We sought the crystal among 14 crystals that contain cadmium whose longitudinal speed of sound is 3.685 km/s, within 0.080 km/s. The longitudinal speed of sound was calculated for one candidate at a time with r2SCAN in the unnamed plane-wave code. The following table reports, for each candidate, the volume per atom obtained in earlier calculations.

| candidate | volume per atom (Å³) |
|---|---|
| ZnCd3Se4 (P-43m) | 27.2 |
| ZnCdO2 (P3m1) | 13.9 |
| Ti3CdC (Pm-3m) | 15.1 |
| Cd2HgSe2S (I-4m2) | 27.9 |
| Be2CdHgS4 (P3m1) | 19.7 |
| YCd4BiO4 (P4/mmm) | 18.3 |
| ZnCdPbO4 (Pmma) | 13.5 |
| Ga2CdO4 (I-4) | 14.3 |
| Zn3CdO4 (P-43m) | 12.8 |
| MgCdS2 (P-3m1) | 19.2 |
| CdHg3Te4 (P-43m) | 35.5 |
| Zn5CdTe5S (P3m1) | 28.1 |
| CaCd (CsCl type) | 27.8 |
| BeCdHgSe3 (P3m1) | 24.9 |

For crystals that contain cadmium, earlier results indicate that the longitudinal speed of sound is mostly lower where the volume per atom is larger. The choice of candidates follows this trend.

1. We started with Be2CdHgS4, which gave 4.702 km/s.
2. With the result above the target, we turned to ZnCd3Se4, whose volume per atom of 27.2 Å³ is larger. It yielded 3.785 km/s.
3. The value was too high. The next candidate, Cd2HgSe2S, has a larger volume per atom of 27.9 Å³, and it gave 3.482 km/s.
4. The value was too low. The next candidate, CaCd, has a smaller volume per atom of 27.8 Å³, and it gave 3.716 km/s.

It is therefore the crystal that was looked for. The search required four runs.